## Control of mean nearest-neighbour distance in K3Au3Sb2 (R-3m) by share of K replaced by Na

The objective is a mean nearest-neighbour distance of 2.9780 Å for K3Au3Sb2 (R-3m), to within 0.0010 Å, by adjusting the share of K replaced by Na. Each run is a PBE calculation in SIESTA. Calculations are available only at the following settings: 0, 33.3, 66.7 and 100 %.

The starting point is 33.3 %. The result there is 3.0506 Å. With the value too high and only one run available, the correct direction is unknown. A run at 0 % gives 3.0721 Å. Since the last step was in the wrong direction, the search turns to 100 %, on the opposite side, which yields 2.9785 Å. This satisfies the tolerance, and the search is concluded.